### Target ionisation energy within a set of single layers that contain oxygen

This section searches 10 single layers that contain oxygen for one with an ionisation energy of 8.31 eV within 0.10 eV. Each candidate's ionisation energy is calculated in turn with WC, using SIESTA.

The candidates and their mean nearest-neighbour distance, as obtained in earlier calculations, are tabulated below.

| candidate | mean nearest-neighbour distance (Å) |
|---|---|
| PbSeO3 | 1.9298 |
| PdSeO3 | 1.8328 |
| MoO3 | 1.7745 |
| CdMoSeO6 | 1.8333 |
| AlClO | 2.0224 |
| SnO | 2.2553 |
| MgO | 1.9988 |
| PbO | 2.3486 |
| NiO2 | 1.8682 |
| CrClO | 2.0815 |

Previous results show a tendency, within single layers that contain oxygen, for a larger mean nearest-neighbour distance to go with a lower ionisation energy. This informs the order in which candidates are examined.

The first candidate is NiO2, whose ionisation energy comes out at 8.12 eV. This is too low, so a crystal with a smaller mean nearest-neighbour distance comes next: CdMoSeO6, whose mean nearest-neighbour distance is 1.8333 Å. It gives 8.28 eV. This meets the target of 8.31 eV to within tolerance, and the search among the crystals ends.